The biaxial strain in the (10-10) plane at which the mean nearest-neighbour distance of Zr4CN3 (R-3m) reaches 2.2723 Å, within 0.0005 Å, was determined by calculations with PET-OMAD-S in UPET 0.3.1. The answer has to be looked for among -0.75, 0, +0.75 and +1.5 %, since runs are possible at these settings only.

At 0 %, the first run gave 2.2817 Å.

The run so far gave a value that is too high, and stretching a crystal usually moves its atoms apart. This points towards -0.75 %, which was run next and gave 2.2722 Å. The target of 2.2723 Å is met within the tolerance, so no further runs were needed.